We calculate the volume per atom of 12 crystals of space group I4/mcm one by one with r2SCAN in VASP until one reaches 10.776 Å³ within 0.700 Å³. The table below lists the known mean atomic mass of every candidate.

| candidate | mean atomic mass (u) |
|---|---|
| W2Si | 131.92 |
| V5SiB2 | 38.05 |
| ZnPbSe2 | 107.63 |
| GaInO3 | 46.51 |
| RuSn2 | 112.83 |
| InTlSe2 | 119.29 |
| HgPbSe2 | 141.43 |
| GaCuTe2 | 97.12 |
| Ni2B | 42.73 |
| Hf2Ga | 142.23 |
| CdPbSe2 | 119.39 |
| TlBiSe2 | 142.83 |

The choice follows a trend from earlier results for crystals of space group I4/mcm: where the mean atomic mass is higher, the volume per atom is mostly larger as well.

Our first calculation, for GaCuTe2, gives a volume per atom of 24.813 Å³.

Since the result is too high, the next candidate has a lower mean atomic mass. We choose V5SiB2 (38.05 u) and obtain 11.093 Å³.

The value lies within the tolerance, so this is the crystal in question and no further candidates need checking.